We want the biaxial strain in the (010) plane at which TiPdSi2 (Pmc2_1) has an in-plane stress of 1.45 GPa, to within 0.30 GPa. To find it we run PET-MAD-S 1.6 in UPET at several settings. Only -2, -1, +1 and +2 % are available as settings for a run.

Our first setting is +2 %. It gives 2.75 GPa. Our last value was too high, and since more stretching needs more tensile stress, we know where to look next. The run at +1 % gives 1.32 GPa. This is close enough to the target of 1.45 GPa, and the search stops after two runs.